Question: at which strain along [010] under uniaxial stress does the minimum direct gap of GeSe (Pnma) reach 0.97 eV, within 0.01 eV? Calculations with TM in VASP 6.6.1 answer it. The geometries come from a prior relaxation with r2SCAN+rVV10. Runs are possible only at the following settings: -1, -0.5, 0, +0.5 and +1 %.

The first run, at 0 %, gives 0.91 eV.

The value is below the target, but one run cannot show the direction. At -1 % the result is 0.86 eV.

Drawing a straight line through the last two results puts the target near +1.20 %. The run at +1 %, the nearest setting, gives 0.97 eV.

This matches the target of 0.97 eV within the tolerance, so the search ends after three runs.